Here we search among 10 crystals of space group I4/mmm for a crystal with a Fermi velocity of 13.1 ×10⁵ m/s, give or take 0.4 ×10⁵ m/s. Each candidate is calculated separately with WC in GPAW 26.7.0. The structures used here were not relaxed with the same method but had been relaxed beforehand with PBEsol. Before calculating anything, we collect the known mean atomic mass of every candidate in a table.

```
candidate	mean atomic mass (u)
Cu2Au	108.0
Fe2Si	46.6
Fe2CoPt	91.4
PtBi2	204.3
LiAg3	82.6
Fe2CoNi	57.3
In	114.8
InPb2	176.4
InHg2	172.0
Zn2Au	109.2
```

A helpful pattern comes from earlier results for crystals of space group I4/mmm: when the mean atomic mass is higher, the Fermi velocity is mostly higher too. We use this to decide where to look.

We begin with Zn2Au, whose Fermi velocity comes out as 12.0 ×10⁵ m/s. That falls short of the target, so we move to a higher mean atomic mass and calculate InHg2 (172.0 u). The result is 13.1 ×10⁵ m/s. So this is the crystal we were looking for, with a result close enough to 13.1 ×10⁵ m/s. The search took two runs.